The task is to find, among 13 crystals that contain selenium, one with a density of 6.04 g/cm³ to within 0.10 g/cm³. I run PBE in GPAW for one candidate after another.

The table below lists the mean atomic mass of each candidate, which is already known.

```
candidate             mean atomic mass (u)
Cu2Se (F-43m)                         68.7
MnSe (NiAs type)                      67.0
TlSe (P6_3/mmc)                      141.7
Ga2TeSe (P4_2/mcm)                    86.5
ScAgSe2 (P4/mmm)                      77.7
Pb4TeSe2S (Pmmm)                     143.3
ZnSiSe3 (R3c)                         66.1
GaAuSeS (I2_12_12_1)                  94.4
ZnHgSeS (R3m)                         94.3
Rb4SeS4 (P-43m)                       61.0
Cu2AuAsSe3S (Cm)                      83.5
CaZrAl2Se6 (I-42m)                    65.9
SiSnSe4 (P2)                          77.1
```

For crystals that contain selenium, earlier results link a higher mean atomic mass to a higher density in most cases. I pick candidates with this in mind.

My first run is for Rb4SeS4, and the result is 2.87 g/cm³.

Too low, so I move to a higher mean atomic mass and pick TlSe (141.7 u). The result is 6.88 g/cm³.

The result is above the target. Next is GaAuSeS, with a lower mean atomic mass of 94.4 u, which gives 6.58 g/cm³.

Above the target. A crystal with a lower mean atomic mass comes next, Cu2AuAsSe3S with 83.5 u, giving 6.06 g/cm³.

This crystal meets the target, and I end the search.